The question here is at which strain along [010] under uniaxial stress the uniaxial stress of Si5Ge3 (Cmm2) reaches -2.670 GPa, within 0.300 GPa. We answer it with calculations using r2SCAN in VASP. Calculations are available only at the following settings: -1.6, -0.8, +0.8 and +1.6 %.

A first calculation at +0.8 % yields 1.275 GPa.

Given that the value is too high and that more stretching needs more tensile stress, the appropriate next setting is -1.6 %. It yields -2.705 GPa. The result lies within the tolerance, and no further runs are needed.